### Search across films that contain strontium for a given electron affinity

Which of the 11 films that contain strontium has an electron affinity of 2.20 eV, to within 0.10 eV? The electron affinity is calculated for one candidate at a time with HSEsol in VASP. These calculations start from structures that had already been relaxed with PBEsol. For reference, the table below lists the band gap of every candidate, taken from earlier calculations.

```
candidate	crystal structure	film	band gap (eV)
Sr2TiO4(001)	I4/mmm	6.3 Å	3.418
SrTe(110)	rock salt	9.4 Å	2.403
SrCd2As2(0001)	P-3m1	22.0 Å	0.956
Sr2Zn2BiAsF2(100)	–	8 Å, Bi at the surface	0.674
Sr3Zn2S5(001)	–	15 Å, Zn at the surface	0.991
SrZnAsF(100)	–	8 Å, As at the surface	1.728
Sr2Zn2SbAsF2(100)	–	8 Å, Sb at the surface	1.086
Sr3Cd2S5(001)	–	15 Å, Cd at the surface	1.193
SrInP(001)	–	9 Å, In at the surface	0.583
SrF2(111)	fluorite	16.6 Å	8.340
Sr3Pb2S5(001)	–	15 Å, Pb at the surface	1.851
```

In earlier results for films that contain strontium, crystals whose band gap is larger mostly have an electron affinity that is smaller. This trend steers the search.

The first candidate is Sr3Pb2S5(001), with a calculated electron affinity of 3.18 eV. The result lies above the target. We therefore move to a larger band gap and try SrTe(110) (2.403 eV), which gives 2.38 eV. Too high. The next choice is Sr2TiO4(001), whose band gap of 3.418 eV is larger, and it yields 1.61 eV. After three runs, the workflow stops without finding a suitable crystal. The rule that guided the search, taken together with the values obtained, places the required band gap between 2.403 eV and 3.418 eV. No untried candidate lies within that interval. The nearest value came from SrTe(110), with 2.38 eV.